Which pressure gives In2SeS (P3m1) a minimum direct gap of 0.62 eV, to within 0.01 eV? Runs with PBE+D3(BJ) in the unnamed plane-wave code settle the question. You can run the calculation only at 0, 1.5, 3 and 4.5 GPa.

Run one uses 0 GPa and returns 0.49 eV. Since the first run sits at an end of the available range and falls short of the target, the search continues on the one side that is left. The next run uses 1.5 GPa and gives 0.53 eV.

From a linear estimate, the target lies at about 4.9 GPa. You run the nearest setting, 4.5 GPa, which gives 0.72 eV. Drawing a straight line through the last two results puts the target near 2.9 GPa. The run at 3 GPa, the nearest setting, gives 0.62 eV. The value is within the tolerance, and the search ends after four runs.

The following table gathers the runs described above, in the order in which they ran.

```json
[
  {"pressure (GPa)": 0, "minimum direct gap (eV)": 0.49},
  {"pressure (GPa)": 1.5, "minimum direct gap (eV)": 0.53},
  {"pressure (GPa)": 4.5, "minimum direct gap (eV)": 0.72},
  {"pressure (GPa)": 3, "minimum direct gap (eV)": 0.62}
]
```